Which of 10 crystals that contain indium has a volume per atom of 29.39 Å³, within 0.80 Å³? I calculate the volume per atom candidate by candidate with RPBE+D3 in GPAW.

The candidates and their known mean atomic masses:

| candidate | structure | mean atomic mass (u) |
|---|---|---|
| GaIn2As3 | P-3m1 | 87.35 |
| InSb | wurtzite | 118.29 |
| BaNaIn3P4 | P-43m | 69.85 |
| GaInO3 | R32 | 46.51 |
| InP | zinc blende | 72.90 |
| GaInSe2 | P6_3mc | 85.62 |
| AlInO3 | R3c | 37.96 |
| GaIn2N3 | P-3m1 | 56.90 |
| AlInO3 | R32 | 37.96 |
| In2SeS | P-3m1 | 85.17 |

For crystals that contain indium, earlier results show the mean atomic mass and the volume per atom mostly rising together: a higher mean atomic mass, a larger volume per atom. I choose the candidates with this in mind.

For the first candidate, InP, the result is 26.10 Å³.

With the result below the target, I go to a higher mean atomic mass and calculate In2SeS (85.17 u). It gives 28.66 Å³.

With this crystal the target is met, and I end the search after two runs.